For Si2SnPb5 (P3m1), the pressure is varied until the density is 7.72 g/cm³ within 0.05 g/cm³. Each run is a PET-MAD-S 1.6 calculation in UPET. Possible settings: 0, 1.5, 3 and 6 GPa only.

At 0 GPa the result is 7.19 g/cm³. Next run: 1.5 GPa, chosen because the value is too low and pressure raises the density. It gives 7.45 g/cm³.

The last two runs give a linear estimate of about 3.1 GPa. Nearest available: 3 GPa, with 7.69 g/cm³. The search ends with this run, as the result lies within the tolerance.